One of 9 crystals that contain silicon is wanted whose minimum direct gap is 3.707 eV within 0.100 eV. The minimum direct gap comes from PBEsol runs in CP2K, one crystal per run. Structures were relaxed beforehand with PBE.

Already available for every candidate is its mean atomic mass:

```
candidate	structure	mean atomic mass (u)
SnSiO4	C2	35.13
YScSi2O7	C2	27.46
Sc2SiGeO7	Cm	27.51
Si13Ge3	Pm	36.44
YInSiGeO7	P1	37.86
SiGeO4	P-6m2	27.45
Si2GeO6	C2	24.98
Mg4Si2GeSnN8	P1	28.55
CdSiGeSnO7	P1	40.35
```

Among crystals that contain silicon, a higher mean atomic mass has mostly gone with a smaller minimum direct gap in earlier results, and the search uses this. First run: YScSi2O7, giving 4.744 eV. Since that is too high, SnSiO4, with a higher mean atomic mass of 35.13 u, is next. Result: 2.538 eV. The result is below the target. We move to a lower mean atomic mass and take Mg4Si2GeSnN8 (28.55 u), which gives 2.814 eV. The value falls short of the target, so the next candidate has a lower mean atomic mass. Sc2SiGeO7, at 27.51 u, gives 4.419 eV. Outcome after four runs: no hit. The expected range for the mean atomic mass is 27.51 u to 28.55 u, and no candidate left untried lies in it. The value for Sc2SiGeO7 came closest, at 4.419 eV.